## Tuning the transverse strain of ZnO (rock salt) by changing the strain along [001] under uniaxial stress

In this example we wanted to know at which strain along [001] under uniaxial stress the transverse strain of ZnO (rock salt) reached −0.543 %, within 0.060 %. We answered this with r2SCAN calculations in the unnamed code. We could only run calculations at -1.5, -0.75, +0.75 and +1.5 %, so we limited the search to these settings.

Our first run was at −1.5 %. It gave 0.597 %. We were too high at this stage. Since a crystal that is stretched in one direction usually shrinks across it, we moved to +0.75 %, on the side that should correct this. That run gave −0.276 %.

From the last two points, a straight line gave about +1.44 % for the target. The nearest available setting was +1.5 %. It gave −0.538 %. Since this was close enough to the target of −0.543 %, no further runs were needed.